Wanted is the biaxial strain in the (0001) plane at which the volume per atom of Si8Ge3Sn (P3m1) comes to 21.871 Å³, give or take 0.080 Å³. The answer comes from calculations with MACE-MPA-0 in MACE 0.3.16. The available settings are limited to -2.4, -1.2, 0, +1.2 and +2.4 %.

The search starts at 0 %. The result is 22.298 Å³. So far the value is too high. It is known that stretching a crystal usually gives it more volume. This points to -2.4 % as the next setting. The result is 21.500 Å³. By a straight line through the last two results, the target lies at about -1.3 %. The nearest setting available is -1.2 %. There the result is 21.893 Å³. This is within the tolerance. The search ends.